For Ba2TiSnO6 (Fm-3m), the biaxial strain in the (001) plane is varied until the minimum direct gap equals 2.74 eV within 0.02 eV. Each run is a PBE calculation in Quantum ESPRESSO. The set of permitted settings is -2, -1, 0, +1 and +2 %. Runs outside this set are not possible.

A first calculation at -2 % returns 2.92 eV.

The extreme setting used first gave a value above the target, so the search continues on one side only, with -1 %. The result is 2.83 eV.

By a linear estimate, the target lies at about 0.0 %. Running at the nearest available setting, 0 %, gives 2.74 eV.

The result meets the target of 2.74 eV within tolerance. The search ends after three runs.

All runs described above are listed below in the order in which they were made.

```
strain (%),minimum direct gap (eV)
-2,2.92
-1,2.83
0,2.74
```